## Finding a crystal with a chosen Young's modulus among crystals that contain tellurium

Which of 9 crystals that contain tellurium has a Young's modulus of 55.1 GPa, within 1.0 GPa? We calculate the Young's modulus one candidate at a time with PBE in VASP.

The candidates and their volumes per atom, known from earlier calculations, are listed below.

| candidate | structure | volume per atom (Å³) |
|---|---|---|
| Cd2TeSe | P4/mmm | 26.3 |
| MgHg2Te2Se | P3m1 | 33.8 |
| Be2Cd2TeSe3 | Pmm2 | 24.4 |
| LaTe | rock salt | 34.1 |
| Zn4Te3Se | P3m1 | 28.0 |
| Cd3Te2S | I-4m2 | 32.6 |
| Zn4TeSe2S | I-4 | 24.1 |
| MgZn2CdTe3Se | Pm | 30.7 |
| Cd2HgTe3 | Imm2 | 36.5 |

Earlier results for crystals that contain tellurium show that those with a larger volume per atom mostly have a lower Young's modulus, and this guided the choice of candidates. We begin with Zn4TeSe2S, which gives 69.3 GPa. The value exceeds the target, so the next candidate has a larger volume per atom. This is Zn4Te3Se, with 28.0 Å³, and it gives 58.3 GPa. The result is above the target, so MgZn2CdTe3Se, with a larger volume per atom of 30.7 Å³, is calculated next and gives 45.5 GPa. The guiding rule, applied to the results gathered so far, narrows the volume per atom of the wanted crystal to the range from 28.0 Å³ to 30.7 Å³. None of the candidates left to try falls within it, so the screening stops short of its aim, the nearest value being the 58.3 GPa found for Zn4Te3Se.